**Locating the share of B replaced by In at which BN (zinc blende) attains a prescribed volume per atom**

For BN (zinc blende), the aim is to find the share of B replaced by In at which the volume per atom comes to 7.9 Å³ within 0.5 Å³. Calculations with PBEsol, carried out in Quantum ESPRESSO 7.5, settle the matter. The search is confined to the settings 0, 25, 50, 75 and 100 %, since these are the only ones at which a run can be made.

The search opens with a run at 50 %, which gives 9.9 Å³. The value so far lies above the target, but one run alone does not reveal the direction in which to move, so a second is made at 25 %, giving 8.0 Å³. This meets the target 7.9 Å³ within the tolerance, which concludes the search after two runs.